Calculations with PBE in FLEUR were used to find, among 11 crystals of space group P3m1, one whose minimum direct gap is 1.271 eV, within 0.080 eV. One candidate was calculated at a time. The crystal structures had been relaxed with PBEsol before these calculations were made. Known values of the mean atomic mass for all candidates are listed below.

```json
[
  {"candidate": "BaAlSiH", "mean atomic mass (u)": 48.35},
  {"candidate": "Zn2CdSe2S", "mean atomic mass (u)": 72.20},
  {"candidate": "Cu2AuI3", "mean atomic mass (u)": 117.46},
  {"candidate": "Si3SnC4", "mean atomic mass (u)": 31.38},
  {"candidate": "Y2AsN", "mean atomic mass (u)": 66.69},
  {"candidate": "MgZn2S3", "mean atomic mass (u)": 41.87},
  {"candidate": "Zn2CdS3", "mean atomic mass (u)": 56.56},
  {"candidate": "MgCdSe2", "mean atomic mass (u)": 73.66},
  {"candidate": "Si5GeC6", "mean atomic mass (u)": 23.76},
  {"candidate": "Zn2HgSeS2", "mean atomic mass (u)": 79.07},
  {"candidate": "Ge3TeSeS", "mean atomic mass (u)": 76.09}
]
```

Earlier results for crystals of space group P3m1 show that those with a higher mean atomic mass mostly have a smaller minimum direct gap, and this was used to guide the choice of candidates.

The first calculation was done for Y2AsN and gave a minimum direct gap of 1.396 eV. The result exceeded the target, and Zn2CdSe2S, whose mean atomic mass was 72.20 u, was chosen for its higher mean atomic mass. It gave 1.232 eV. This lies within the tolerance, and the search was stopped after two runs, with this crystal as the result.